**Crystals of three elements: selection by minimum direct gap**

Target: a minimum direct gap of 2.046 eV, within 0.070 eV. Candidates: 9 crystals of three elements. Each is calculated in turn with PBEsol, using GPAW. Relaxation of the structures was done first, with rev-vdW-DF2. The mean atomic mass of each candidate is already known:

| candidate | mean atomic mass (u) |
|---|---|
| MgGeO2 (P4/nmm) | 32.2 |
| GeSnO2 (Cmc2_1) | 55.8 |
| Sn2SeS (Pmn2_1) | 87.1 |
| In2PI (P-6m2) | 96.9 |
| GeSnSe2 (P2_1/m) | 87.3 |
| ZnSn3O4 (Cm) | 60.7 |
| PbTiO3 (P4mm) | 60.6 |
| SrSnO2 (P4mm) | 59.6 |
| Pb2Bi2Se5 (P-3m1) | 136.4 |

Since earlier results for crystals of three elements mostly pair a higher mean atomic mass with a smaller minimum direct gap, the search is guided by the mean atomic mass.

First candidate: SrSnO2, with 1.252 eV. The value falls short of the target, so the choice moves to a lower mean atomic mass. MgGeO2 (32.2 u) gives 2.159 eV. To lower the result, the next crystal has a higher mean atomic mass: GeSnO2, 55.8 u, giving 2.029 eV. This crystal meets the target 2.046 eV, and the search ends.